Finding the biaxial strain in the (001) plane that gives ZnPbP2 (I-42d) a target volume per atom

To find the biaxial strain in the (001) plane at which ZnPbP2 (I-42d) has a volume per atom of 23.993 Å³ (within 0.030 Å³), I ran a series of PET-OMat-S+D3(BJ) calculations in UPET. It should be said that the calculations are restricted to 0, +1, +2 and +3 %.

At +3 %, the calculation gives 24.194 Å³.

At this point the result is too high. It is known that stretching a crystal usually gives it more volume, so the search moves to +1 %. This gives 23.798 Å³.

A straight line through the last two runs reaches the target at about +2.0 %. The nearest available setting is +2 %, which gave 24.004 Å³.

The result is within the tolerance, which ends the search after three runs.